The task is to find the biaxial strain in the (110) plane at which SnO2 (rutile) has a density of 7.052 g/cm³, within 0.010 g/cm³. Calculations with rigid-ion Morse in LAMMPS 22 Jul 2025 provide the answer. For this task, you pick your runs from -0.75, 0, +0.75 and +1.5 % and from nothing else.

At 0 %, the first calculation yields 6.971 g/cm³. The current value is too low. From physics we know that stretching a crystal usually lowers its density, so −0.75 % is the sensible next choice. It yields 7.053 g/cm³. With this result the search is complete. An interpolation between the runs puts exactly 7.052 g/cm³ at about −0.741 %.